Screening of crystals of space group I4/mmm that contain oxygen by elastic constant C33

This section looks for an elastic constant C33 of 68.17 GPa, to within 7.00 GPa, among 14 crystals of space group I4/mmm that contain oxygen. The elastic constant C33 of each candidate is computed separately with PBEsol in VASP.

Earlier calculations give the mean nearest-neighbour distance for every candidate, as shown in the following table.

```
candidate   mean nearest-neighbour distance (Å)
Y2SeO2                                    2.414
Ba2TiO4                                   2.203
BaO2                                      1.878
Cs2Rb2Br2O                                2.933
Ba2NbO4                                   2.211
Mg6HgO7                                   2.084
Ba4Sb2O                                   3.000
Rb2HgO2                                   2.287
Mg6CdO7                                   2.086
KO2                                       1.759
Rb2K2Br2O                                 2.869
Ba4Bi2O                                   3.029
Ba2ZrO4                                   2.252
Ba2HfO4                                   2.243
```

Earlier results for crystals of space group I4/mmm that contain oxygen show that those with a larger mean nearest-neighbour distance mostly have a lower elastic constant C33. This trend guides the choice of candidates. The search begins with Mg6CdO7. Its elastic constant C33 is 261.21 GPa. This is too high, so a crystal with a larger mean nearest-neighbour distance is next: Ba4Bi2O, with a mean nearest-neighbour distance of 3.029 Å. It gives 60.12 GPa. A linear estimate from the last two results places the target near a mean nearest-neighbour distance of 2.991 Å. The closest remaining candidate is Ba4Sb2O, at 3.000 Å, with 65.08 GPa. This result lies within the tolerance, so this crystal is the one looked for.